**Finding the biaxial strain in the (001) plane that gives TaNb (P4/nmm) a chosen density**

Calculations with PET-OMAD-S in UPET are used to find out at which biaxial strain in the (001) plane the density of TaNb (P4/nmm) equals 13.21 g/cm³, within 0.01 g/cm³. Only the following settings are available for runs: -3, -2, -1 and 0 %.

Starting at 0 %, we find 12.92 g/cm³. The value so far is too low. Since stretching a crystal usually lowers its density, the next setting should be -2 %. The run at -2 % gives 13.09 g/cm³. A straight line through the last two runs reaches the target at about -3.4 %. The nearest available setting is -3 %, which gives 13.21 g/cm³. We have reached the target of 13.21 g/cm³ within the tolerance, which ends the search.